# Searching crystals of space group Cmcm for a chosen effective hole mass

We have 14 crystals of space group Cmcm and want one whose effective hole mass is 0.78 mₑ, plus or minus 0.07 mₑ. One candidate at a time, we calculate it with r2SCAN in VASP 6.6.1.

Earlier calculations give us the band gap for each candidate. They are collected here:

```
candidate   band gap (eV)
RbHO                  3.8
NaBBr4                4.9
TiAl2O5               3.5
KAuSe                 2.2
ZrAl2O5               5.3
Ag2SiO3               1.3
TlGeI3                1.9
HfAl2O5               5.9
CsAg2BrCl2            2.6
Ta3N5                 1.6
MnSO4                 2.7
Na2SeO4               4.2
BiPSe4                0.6
Y3NbO7                3.3
```

For crystals of space group Cmcm, the band gap and the effective hole mass have mostly risen together in earlier results: a larger band gap, a larger effective hole mass. That tells us where to look next. First we calculate TiAl2O5. The result is 1.05 mₑ. Since that's too high, we look for a smaller band gap. For MnSO4 the band gap is 2.7 eV, and the result is 1.29 mₑ. Against what the rule of thumb suggests, MnSO4 takes us further from the target, which shows the band gap isn't the whole story. Since that's too high, we look for a smaller band gap. For Ta3N5 the band gap is 1.6 eV, and the result is 0.55 mₑ. If we draw a straight line through the last two points, the target sits at a band gap near 1.9 eV. The closest remaining candidate is TlGeI3, at 1.9 eV, which gives 0.44 mₑ. The rule of thumb doesn't hold for TlGeI3: the result got further from the target, so other things matter besides the band gap. We're under the target, so the next candidate should have a larger band gap. CsAg2BrCl2 has 2.6 eV, and it comes out at 1.60 mₑ. A straight line through the last two results puts the target at a band gap of about 2.1 eV. Of the crystals left, KAuSe comes nearest with 2.2 eV, and it gives 0.81 mₑ. Since the result is within the tolerance of the target value, this is the crystal we wanted.